**A search among crystals of the CsCl type that contain copper for a specified density of states near the Fermi level**

This brief records a search among 9 crystals of the CsCl type that contain copper for a density of states near the Fermi level of 0.664 states/eV per atom (tolerance 0.040 states/eV per atom). Each candidate is calculated in turn with FLEUR at the WC level. The crystal structures had been relaxed beforehand with PBEsol. The table below gives the known mean atomic mass for every candidate.

| candidate | mean atomic mass (u) |
|---|---|
| ZrCu | 77 |
| HfCu | 121 |
| ZnCu | 64 |
| CuW | 124 |
| AlCu | 45 |
| CoCu | 61 |
| NbCu | 78 |
| ScCu | 54 |
| YCu | 76 |

Earlier results for crystals of the CsCl type that contain copper show that those with a higher mean atomic mass mostly also have a higher density of states near the Fermi level. This relation guides the choice of the next candidate.

For the first candidate, CuW, the density of states near the Fermi level comes out as 1.077 states/eV per atom. Being too high, the last result points to a lower mean atomic mass. NbCu, with 78 u, is calculated next and gives 0.661 states/eV per atom. This crystal therefore meets the requirement, and the search concludes after two runs.